# Choosing among crystals of space group I-4m2 by their bulk moduli

The task is to find, among 11 crystals of space group I-4m2, one whose bulk modulus is 197.2 GPa to within 6.0 GPa. Each candidate is calculated separately with PET-MAD-S 1.6 in UPET 0.3.1.

For each candidate the mean nearest-neighbour distance is already known from earlier calculations:

```
candidate	mean nearest-neighbour distance (Å)
AlIn2P3	2.4688
TiNbCN	2.1594
Be2Cd3Se4S	2.4332
AlGa2As2N	2.2468
Ga2CuSbS2	2.3867
K5BaSrSb3	3.5850
GaIn2SbAs2	2.6052
Ga2CuPS2	2.3132
Ga2CuAsS2	2.3376
Si4Ge5Sn	2.4344
NbWO4	1.9918
```

The choice is guided by earlier results for crystals of space group I-4m2, in which a larger mean nearest-neighbour distance mostly comes with a lower bulk modulus.

The search starts with K5BaSrSb3, which gives 16.3 GPa.

This is too low, so the next candidate should have a smaller mean nearest-neighbour distance: AlIn2P3, with 2.4688 Å. It gives 69.2 GPa.

Too low. A smaller mean nearest-neighbour distance should help, so the next candidate is NbWO4, with a mean nearest-neighbour distance of 1.9918 Å. It gives 198.7 GPa.

This crystal meets the target of 197.2 GPa within the tolerance, so it is the one we wanted.